**Ge4Te3Se (Pm): finding the pressure that gives the wanted lattice parameter a**

I want to know at which pressure the lattice parameter a of Ge4Te3Se (Pm) reaches 4.12 Å, within 0.01 Å. I answer this with PBEsol calculations in VASP. The available runs cover 0, 2, 4 and 6 GPa and nothing in between.

My first calculation is at 0 GPa. It gives 4.20 Å.
With the value too high, I used what is known from physics: pressure usually shortens the lattice parameters. That pointed me to 2 GPa, and the run gave 4.13 Å.
This result meets the target within the tolerance, and two runs were enough.